### Search among crystals that contain selenium for a specified density

Calculations with PET-OMat-S in UPET 0.3.1 were performed for one candidate at a time, in order to identify among 10 crystals that contain selenium one whose density is 9.480 g/cm³, within 0.100 g/cm³. The following table gives the known mean atomic mass of every candidate.

```
candidate,structure,mean atomic mass (u)
Cd2Hg2SeS3,P3m1,100.1
MgCu2SiSe4,Pmn2_1,61.9
Mg2Cd6Se5S3,Cm,75.9
Ag2PSe,R-3m,81.4
Cd5SeS4,R3m,76.9
Ti4TeSe2S5,Cm,53.1
Mg5HgTeSe5,P3m1,70.4
Pb4SeS3,R-3m,125.5
Zn3Hg2Te2Se2S,Cm,104.3
Pd3Bi2Se2,C2/m,127.9
```

For crystals that contain selenium, earlier results indicate that the density is mostly higher where the mean atomic mass is higher. This was taken into account when the candidates were chosen. For MgCu2SiSe4, the first candidate, the calculation gave 4.569 g/cm³. This result is too low, so a candidate with a higher mean atomic mass was taken next: Pd3Bi2Se2, with a mean atomic mass of 127.9 u. It gave 9.459 g/cm³. The search was accordingly concluded, this crystal being the one that was looked for.